Target density of AlBPN (P-6m2) via control of biaxial strain in the (0001) plane

The question is at which biaxial strain in the (0001) plane the density of AlBPN (P-6m2) equals 2.30 g/cm³, to within 0.01 g/cm³. It is answered by PBE+D3 calculations carried out in Quantum ESPRESSO 7.5. Runs are available only at the following settings: -0.75, 0, +0.75 and +1.5 %.

The initial calculation at 0 % yields 2.33 g/cm³. Because stretching a crystal usually lowers its density, and the value obtained so far is too high, the search moves to +0.75 %. This run gives 2.30 g/cm³. This is within the tolerance, and the search ends.